### Target lattice parameter b of CaIrS2O (Cmcm): determination of the pressure

At which pressure does the lattice parameter b of CaIrS2O (Cmcm) reach 10.7606 Å, within 0.0400 Å? Calculations with MACE-MPA-0+D3(BJ) in MACE answer this. Runs can be performed at 0, 2.5, 5, 7.5 and 10 GPa and at no other setting.

A first run at 10 GPa yields 10.6912 Å. Because pressure usually shortens the lattice parameters, a value that is too low calls for a move to 5 GPa. That setting gives 10.9035 Å. A straight line through the last two runs reaches the target at about 8.4 GPa. The nearest available setting, 7.5 GPa, gives 10.7826 Å. The target 10.7606 Å is met within the tolerance, which ends the search after three runs.